The question is at which pressure the density of K2Sr8Si3S5 (Fmm2) reaches 3.28 g/cm³, within 0.01 g/cm³. We answer it with SevenNet-l3i5 calculations in SevenNet. Runs exist for 0, 0.5, 1 and 1.5 GPa. Those are the only settings we can pick from.

We start at 0.5 GPa and get 3.23 g/cm³. The value so far is too low. We know that pressure raises the density, so the next setting should lie on the side that corrects this. That points to 1.5 GPa, which gives 3.35 g/cm³. If we draw a straight line through the last two runs, it reaches the target at about 0.92 GPa. The nearest setting we can use is 1 GPa, and that gives 3.28 g/cm³. Since this is within the tolerance of the target value, there is no need for another run.

The table below gathers the runs we just walked through, listed in the order they were done.

```
pressure (GPa)  density (g/cm³)
0.5                        3.23
1.5                        3.35
1                          3.28
```